### Screening crystals of space group Cmmm for a given density

Calculations with PBEsol in the unnamed plane-wave code search 11 crystals of space group Cmmm for a density of 8.4 g/cm³, within 0.2 g/cm³. One candidate is calculated at a time. The table lists the candidates with their known mean atomic mass.

\begin{tabular}{lr}
\hline
candidate & mean atomic mass (u) \\
\hline
SiSn2PbO8 & 50.06 \\
RuW & 142.45 \\
RbKAl2Br8 & 68.15 \\
Ge3PbO8 & 46.09 \\
Hg3SnS4 & 106.09 \\
MgZnO2 & 30.42 \\
In3Ni2Cu & 87.57 \\
Co2NiRuSi8 & 41.86 \\
Zr3MoN4 & 53.21 \\
Al4Ni3Ag & 48.98 \\
LuGaB4 & 47.99 \\
\hline
\end{tabular}

Earlier results for crystals of space group Cmmm suggest a rule. A higher mean atomic mass mostly comes with a higher density. Candidates were chosen with this in mind.

The search begins with Ge3PbO8, which gives 7.3 g/cm³.

The result is below the target. So the next candidate has a higher mean atomic mass: SiSn2PbO8, at 50.06 u. It gives 7.3 g/cm³.

The value is too low. The search moves to a higher mean atomic mass. Zr3MoN4, with 53.21 u, gives 7.8 g/cm³.

This lies below the target. A higher mean atomic mass is needed. In3Ni2Cu has 87.57 u and gives 8.5 g/cm³.

The crystal meets the condition. The search took four runs.